Goal: find the pressure that gives TaMoN2 (P-6m2) a volume per atom of 10.470 Å³, to within 0.020 Å³. Method: CHGNet 0.3.0 in the chgnet package. The setting is limited to a fixed set. It can take 0, 2, 4 and 6 GPa, and nothing in between.

Starting at 2 GPa gives 10.521 Å³. So far the value is too high. Physics helps here: pressure lowers the volume per atom. The next run therefore uses 4 GPa and gives 10.438 Å³. The neighbours 2 GPa and 4 GPa enclose the target of 10.470 Å³. Still, neither result is within the tolerance. The best available setting is 4 GPa, with 10.438 Å³. A linear estimate places the target at roughly 3.2 GPa.